Which of 10 crystals that contain bismuth reaches a maximum zone-centre phonon frequency without LO shift of 553.29 cm⁻¹ within 20.00 cm⁻¹? I address this with SevenNet-l3i5 calculations in SevenNet 0.13.0, one candidate after another. The volume per atom of each candidate is known from earlier calculations and is listed in the table below.

```
candidate    structure  volume per atom (Å³)
NaNb2BiO6        Fm-3m                  13.3
LiBiO3             R-3                  13.1
Sr2NbBiO6       P4/mmm                  15.6
KBiF4             R-3m                  17.7
Sr4Bi2O         I4/mmm                  32.4
KNb2BiO6          Amm2                  13.8
TaSn2BiO6        Fm-3m                  15.6
B4BiP3            Amm2                  13.7
Ba2ScBiO6       P4/mmm                  15.5
Ba2Bi2Se3O2       C2/m                  27.5
```

I guide the selection by a trend seen in earlier results for crystals that contain bismuth: a larger volume per atom mostly comes with a lower maximum zone-centre phonon frequency without LO shift.

B4BiP3 is calculated first and gives 831.19 cm⁻¹. The result exceeds the target. I therefore choose Ba2Bi2Se3O2, whose volume per atom is larger at 27.5 Å³, and obtain 513.76 cm⁻¹. Since the value is too low, the next candidate should have a smaller volume per atom. I take KBiF4 (17.7 Å³), which yields 417.71 cm⁻¹. Contrary to the rule of thumb, KBiF4 lies further from the target, which shows that the volume per atom alone does not decide the outcome. Since the value is too low, the next candidate should have a smaller volume per atom. I take KNb2BiO6 (13.8 Å³), which yields 540.04 cm⁻¹. This crystal is the one sought, as its value is close enough to 553.29 cm⁻¹ to meet the tolerance.